The aim is to find the strain along [100] under uniaxial stress at which the volume per atom of VMnP2 (Pmn2_1) reaches 11.93 Å³, within 0.01 Å³. This is determined with PET-MAD-S 1.6 calculations in UPET. Runs are available at -3, -2, -1 and 0 % and at no intermediate or further settings.

The run at 0 % is the first and gives 12.19 Å³. It is known that stretching a crystal usually gives it more volume. With the current value too high, this points to -1 % as the next setting. The run gave 12.10 Å³.

From the last two runs, a linear estimate gives roughly -2.9 %. The next run is therefore at -3 %, the nearest possible setting, and gives 11.94 Å³. The result is within the tolerance, which ends the search. In total, three runs were needed.